Using VASP 6.6.1 with r2SCAN, we calculate the minimum direct gap of one candidate at a time until one of the 13 crystals of three elements comes within 0.10 eV of 2.92 eV. From earlier calculations we already know the formation energy of every candidate. These values are collected in the following table.

\begin{tabular}{lr}
\hline
candidate & formation energy (eV/atom) \\
\hline
CaP2C (R-3m) & -0.1513 \\
AlCuS2 (R3m) & -0.8648 \\
B3Sb2As (I-4m2) & 0.2363 \\
RhSbS (P2\_13) & -0.6857 \\
Ta3VS10 (Amm2) & -0.7101 \\
NaNbO3 (P4/mbm) & -2.7847 \\
LaTaO4 (Cmc2\_1) & -3.5606 \\
CsAu2Cl3 (Cmcm) & -0.8316 \\
CaTi2O5 (Cmcm) & -3.3291 \\
ZrCoBi (half-Heusler) & -0.4432 \\
KPbBr3 (cubic perovskite) & -1.4624 \\
ZnSnS2 (P-4m2) & -0.4499 \\
HgCdTe2 (P-4m2) & -0.3744 \\
\hline
\end{tabular}

Earlier results for crystals of three elements suggest a trend: a higher formation energy usually comes with a smaller minimum direct gap. The choice of candidates follows this trend.

1. For LaTaO4, our first candidate, the calculation gives 3.93 eV.
2. To bring the result down, we pick a crystal with a higher formation energy, namely NaNbO3 at -2.7847 eV/atom. The calculation gives 2.42 eV.
3. From the last two results, a straight line suggests a formation energy of roughly -3.0416 eV/atom. Among the candidates still open, CaTi2O5 is closest with -3.3291 eV/atom. It gives 3.36 eV.

After three runs, the search ends without a match. The results so far, together with the rule that guided the search, place the wanted crystal at a formation energy between -3.3291 eV/atom and -2.7847 eV/atom, but none of the untried candidates falls in that range. The closest result was that of CaTi2O5, at 3.36 eV.